### A target maximum zone-centre phonon frequency without LO shift and where to find it among crystals that contain mercury

Which of these 10 crystals that contain mercury has a maximum zone-centre phonon frequency without LO shift of 68 cm⁻¹, within 10 cm⁻¹? The maximum zone-centre phonon frequency without LO shift is calculated for one candidate at a time with SevenNet-0 in SevenNet 0.13.0.

Earlier calculations give the mean nearest-neighbour distance for each candidate:

```
candidate   structure  mean nearest-neighbour distance (Å)
Zn7HgTe2S6       P3m1                               2.4099
Hg2AsF           P3m1                               2.4779
Li4HgGeO4        C2/m                               1.9447
Hg3Pb3Te5S       Pmmm                               3.0839
HgSbTe2         P-6m2                               3.0355
InHg             R-3m                               3.1972
Sc4HgPb         P-6m2                               2.9929
MgHg3Se2S2       Amm2                               2.5821
LaAl3Hg          I4mm                               2.7879
Zn5HgSe2S4       P3m1                               2.3903
```

We can use a trend seen before in crystals that contain mercury: a larger mean nearest-neighbour distance mostly comes with a lower maximum zone-centre phonon frequency without LO shift. It points to the next candidate.

Candidate one is MgHg3Se2S2, which gives 279 cm⁻¹. Since the result is too high, we turn to Hg3Pb3Te5S, which has a larger mean nearest-neighbour distance (3.0839 Å). It gives 108 cm⁻¹. The last result sits above the target. Next comes InHg, with its larger mean nearest-neighbour distance of 3.1972 Å, and it gives 68 cm⁻¹. So the answer is InHg, with 68 cm⁻¹ against a target of 68 cm⁻¹.